Search over biaxial strain in the (001) plane for a specified maximum zone-centre phonon frequency without LO shift of GaAlP2 (Cm)

Using PBEsol in VASP, runs on GaAlP2 (Cm) are made at several values of biaxial strain in the (001) plane until the maximum zone-centre phonon frequency without LO shift comes to 431.3 cm⁻¹, within 0.9 cm⁻¹. The accessible settings are limited to -0.8, 0, +0.8 and +1.6 %, and the answer is therefore confined to these values.

The first run, at 0 %, gave 438.1 cm⁻¹. The value exceeds the target, and one run alone does not indicate the direction. A second run at +0.8 % gave 431.7 cm⁻¹. This result falls within the accepted tolerance around the target of 431.3 cm⁻¹. No further setting was tested.